The task is to find, among 12 crystals of space group R3, one with a minimum direct gap of 1.2 eV, within 0.2 eV. Candidates are calculated one by one with PBE in CP2K. The table lists the volume per atom of each candidate. The values come from earlier calculations.

| candidate | volume per atom (Å³) |
|---|---|
| ScAl3O6 | 9.48 |
| ScAlGaInS6 | 20.06 |
| ScAl2GaO6 | 9.88 |
| ScAlGaBiO6 | 11.36 |
| Al3GaS6 | 17.88 |
| ScAlGaInO6 | 10.97 |
| ScAlGaInSe6 | 23.76 |
| AlB2N3 | 7.50 |
| HfZn2SiO6 | 10.49 |
| Y2ScBiO6 | 14.64 |
| Sc2AlInO6 | 11.34 |
| Sc5AlN6 | 13.01 |

For crystals of space group R3, a larger volume per atom mostly goes with a smaller minimum direct gap. We use this to pick the next candidate.

1. HfZn2SiO6 is calculated first. It gives 3.4 eV.
2. The last result is too high. So a crystal with a larger volume per atom is next: ScAlGaInSe6, with 23.76 Å³. It gives 0.8 eV.
3. From the last two results, a straight line gives a volume per atom of about 21.72 Å³. The candidate ScAlGaInS6, at 20.06 Å³, is nearest. It gives 1.6 eV.

After three runs, no crystal was found. The wanted crystal should have a volume per atom from 20.06 Å³ to 23.76 Å³. This follows from the results and from the rule that guided the search. None of the remaining candidates falls in that window. The nearest value came from ScAlGaInSe6: 0.8 eV.